The question is at which strain along [100] under uniaxial stress the minimum direct gap of SiGe5 (Imm2) reaches 0.751 eV, within 0.007 eV. I answered it with r2SCAN calculations in GPAW 26.7.0. The crystal structures were relaxed beforehand with PBEsol, not with the method used for these values. For this one, runs can be done at -3, -2, -1 and 0 % and nowhere in between.

A first calculation at 0 % comes out at 0.885 eV. Too high on the first try, and that try was already at one end of the range. So the remaining candidates all lie on one side, and the next run uses -1 %, giving 0.868 eV.

That step went the right way but not far enough, so the next run is further on, at -2 %. It gives 0.827 eV. Drawing a straight line through the last two points puts the target near -3.9 %. The closest setting I can use is -3 %, and it gives 0.754 eV. That meets the target within the tolerance, and the search ends here.